The share of S replaced by Se at which the lattice parameter a of ZnS (zinc blende) comes to 5.604 Å, within 0.010 Å, is sought. Calculations were performed with PET-MAD-S 1.6 in UPET. No settings other than 0, 25, 50, 75 and 100 % were considered in the calculations.

A first run is made at 25 %. It gives 5.461 Å. The value is too low. Since one run does not show which way to go, a second run is made at 50 %. It gives 5.530 Å.

A linear estimate through the last two results gives about 77 %. The closest available setting, 75 %, is used next and yields 5.598 Å. This value lies within the tolerance, so the search was concluded after three runs.

A complete record of the runs, arranged in the order in which they were made, is given in the table below.

| share replaced (%) | a (Å) |
|---|---|
| 25 | 5.461 |
| 50 | 5.530 |
| 75 | 5.598 |